PET-OMat-S+D3(BJ) calculations in UPET locate the share of Zr replaced by Hf that gives ZrSiS (P4/nmm) a lattice parameter a of 3.5174 Å, within 0.0010 Å. The setup permits calculations at 0, 25, 50, 75 and 100 % and at no other settings.

We start at 0 % and obtain 3.5234 Å.

The search opens at the extreme end of the range, and the result there is too high. That leaves settings on one side only. We run 25 % next and obtain 3.5177 Å. The result lies within the tolerance, which ends the search after two runs.